The lattice parameter a of crystals of space group Pm and the search for a target value

Among 12 crystals of space group Pm, a crystal with a lattice parameter a of 6.53 Å is sought, with a tolerance of 0.05 Å. Each candidate is calculated in turn, using PBE+D3 in CP2K 2026.2. The candidates and their known mean atomic masses are listed below.

| candidate | mean atomic mass (u) |
|---|---|
| AlGa2InSb2As2 | 84 |
| In4Sb2AsP | 101 |
| Bi3SbTe6 | 151 |
| Si3Ge8C | 56 |
| Bi4Sb4Te3Se3S6 | 107 |
| AlIn7AsP7 | 70 |
| AlGaSbP | 62 |
| Ga3AlN4 | 37 |
| Ga2In2As3P | 78 |
| AlInSbAs | 85 |
| Al2GaInP4 | 45 |
| Al2Ga2Sb3P | 74 |

Earlier results for crystals of space group Pm point to a relation between mean atomic mass and lattice parameter a. A higher mean atomic mass mostly comes with a larger lattice parameter a. The search is guided by this relation.

The search starts with Bi4Sb4Te3Se3S6, which gives 7.12 Å. Since the result is too high, AlGa2InSb2As2 is chosen next for its lower mean atomic mass of 84 u. It yields 7.43 Å. Contrary to expectation, AlGa2InSb2As2 lies further from the target. This shows that the mean atomic mass alone does not decide the outcome. Since the result lies above the target, a crystal with a lower mean atomic mass is taken next: Al2GaInP4, at 45 u, which gives 6.50 Å. The result meets the target of 6.53 Å within the tolerance. This crystal is the one sought, and the search ends after three runs.